The lattice parameter c of Ga4In4Se5S3 (Pm) is calculated at several values of share of Ga replaced by Al with LDA in SIESTA, until it reaches 16.023 Å to within 0.010 Å. Runs can be carried out at 0, 25, 50, 75 and 100 %, and nowhere in between.

The search begins at 0 %, which gives 15.959 Å. A value below the target from the first run, taken at an end of the range, leaves only one direction open. Next in that direction is 25 %, with a result of 16.022 Å. As this is within the tolerance around the target, the search ends.